To find a crystal among 9 crystals of two elements with a density of 6.0 g/cm³ (within 0.1 g/cm³), candidates were calculated one after another at the PBE level using VASP 6.6.1.

The table below gives the known mean atomic mass for all candidates.

\begin{tabular}{lrr}
\hline
candidate & structure & mean atomic mass (u) \\
\hline
SiO2 & P4\_2/mnm & 20.03 \\
PbS & Amm2 & 119.63 \\
SbI2 & I4/mmm & 125.19 \\
PN & Pnma & 22.49 \\
MgH6 & P-6m2 & 4.34 \\
AlN & I4/mmm & 20.49 \\
Cs2B & P6\_3/mmc & 92.21 \\
YN & WC type & 51.46 \\
GaH & Cmcm & 35.37 \\
\hline
\end{tabular}

Earlier results for crystals of two elements show that those with a higher mean atomic mass mostly have a higher density. This guides the choice among the candidates. The search starts with GaH, which yields a density of 4.8 g/cm³. As the result is too low, YN was taken next because of its higher mean atomic mass, 51.46 u, and it gives 5.7 g/cm³. The value lies below the target, and the next candidate, Cs2B, has a higher mean atomic mass of 92.21 u. It yields 2.7 g/cm³. This result for Cs2B goes against the rule of thumb, moving away from the target, and so the mean atomic mass cannot be all that matters. Since the result falls short of the target, we moved to a higher mean atomic mass and calculated SbI2 (125.19 u), obtaining 6.0 g/cm³. With this result, the search has found the crystal it was looking for, after four runs.